**Value of biaxial strain in the (001) plane giving a required strain normal to the plane for B2AsN (P-4m2)**

For B2AsN (P-4m2), the biaxial strain in the (001) plane is varied until the strain normal to the plane is −0.509 % within 0.100 %. All runs use PBEsol in Quantum ESPRESSO. The available settings are limited to -2, -1, +1 and +2 %.

A first run at +2 % yields −0.967 %.

The value so far is too low. Since a crystal that is stretched in a plane usually gets thinner across it, the next run uses +1 %, which gives −0.481 %.

This meets the target within the tolerance. The search ends after two runs.